The goal is a strain normal to the plane of 0.723 % for Al2AsP (R3m), within 0.100 %. We look for the biaxial strain in the (0001) plane that gives it. The runs use PET-OMat-S in UPET. There are runs at -3, -1.5, +1.5 and +3 %. Those are the only settings we can use.

At +3 %, the first run gives -1.400 %. The value came out too low. What we know is that a crystal that is stretched in a plane usually gets thinner across it. So -1.5 % is the sensible next step. It gives 0.763 %. This meets the target 0.723 % within the tolerance. No more runs are needed.